A search among films that contain chromium for a given surface energy

We searched among 8 films that contain chromium for one with a surface energy of 0.479 J/m², within 0.060 J/m², calculating the surface energy with PBEsol in VASP 6.6.1 for one candidate at a time.

The table below lists the mean nearest-neighbour distance of each candidate, as known from earlier calculations.

```
candidate,crystal structure,film,mean nearest-neighbour distance (Å)
Cr2SbAs(100),Pmn2_1,5.5 Å,2.498
CrB4(110),Immm,4.9 Å,1.749
Cr2AlAs(100),P2_1,14.0 Å,2.372
Nb2Cr2CN(110),P4mm,4.3 Å,2.030
Cr2In(110),I4/mmm,8.5 Å,2.347
TiCrN2(110),P4/mmm,6.2 Å,2.041
CrGeTe2(001),Pnnm,8.1 Å,2.719
CrSe(11-20),NiAs type,7.4 Å,2.487
```

The choice of candidates was guided by earlier results for films that contain chromium, in which a larger mean nearest-neighbour distance mostly goes together with a lower surface energy.

The search started with Cr2In(110), whose surface energy comes out as 1.612 J/m².

This is above the target, so we turned to a crystal with a larger mean nearest-neighbour distance, namely CrGeTe2(001) (2.719 Å), which gives 0.498 J/m².

Its value matches the target of 0.479 J/m² within the tolerance, so this is the crystal that was sought.